## The biaxial strain in the (10-10) plane at which Ti3Co3SiGe2 (P-6) reaches the target density

For Ti3Co3SiGe2 (P-6), the density is to be brought to 6.84 g/cm³, within 0.01 g/cm³, by varying the biaxial strain in the (10-10) plane. Calculations with PBEsol in GPAW 26.7.0 supply the values. No setting other than -1.5, -0.75, 0, +0.75 and +1.5 % is available for a run.

The first run, at 0 %, gives 6.96 g/cm³. It is established that stretching a crystal usually lowers its density. With the value so far too high, the search continues at +1.5 %. The result is 6.84 g/cm³. This is within the tolerance, and the search ends.